We seek, among 11 crystals that contain rubidium, a crystal with a band gap of 2.133 eV to within 0.200 eV. Each candidate is calculated in turn with AM05, using SIESTA 5.4.2. As a starting point, the following table lists the volume per atom for each candidate, as known from earlier calculations.

\begin{tabular}{lrr}
\hline
candidate & structure & volume per atom (Å³) \\
\hline
Rb2S3N2O3 & Pm & 23.2 \\
Rb2NiTe2 & Immm & 33.5 \\
RbBF4 & Cmcm & 18.2 \\
RbZn2BH2O3 & R32 & 14.8 \\
Rb2PdCl4 & P4/mmm & 31.7 \\
RbNa3F4 & Pm-3m & 16.3 \\
RbZn2BBr2O3 & R32 & 23.6 \\
Rb2GeS3 & C2/m & 31.8 \\
Rb3K3Au2O2 & P-4m2 & 31.3 \\
RbLaO2 & R-3m & 19.6 \\
Cs4RbCa2As3 & I4/mmm & 38.4 \\
\hline
\end{tabular}

Earlier results for crystals that contain rubidium show that those with a larger volume per atom mostly have a smaller band gap. This guides the choice among the candidates.

1. For the first candidate, Cs4RbCa2As3, the band gap is found to be 0.364 eV.
2. This is too low, so a crystal with a smaller volume per atom comes next: Rb2GeS3, whose volume per atom is 31.8 Å³. It gives 2.103 eV.

This is the crystal that was sought, and the search ends here.